The strain along [1-100] under uniaxial stress at which GaAlAs2 (R3m) reaches a target volume per atom

We look for the strain along [1-100] under uniaxial stress that brings the volume per atom of GaAlAs2 (R3m) to 22.597 Å³ within 0.030 Å³, using PBE+D3(BJ) in VASP 6.6.1. The set of possible settings consists of -3, -1.5, 0, +1.5 and +3 % and nothing in between.

We start at 0 % and obtain 22.855 Å³.

The current result is too high. We use the fact that stretching a crystal usually gives it more volume and choose −3 % as the next setting. This run gives 22.507 Å³.

Between −3 % and 0 % the value crosses the target, so we pick −1.5 %. The result is 22.680 Å³.

The target 22.597 Å³ lies between the results for −3 % and −1.5 %, which are neighbouring settings, but neither result falls within the tolerance. The closest is −1.5 %, with 22.680 Å³. A straight line between the two results reaches the target at about −2.2 %.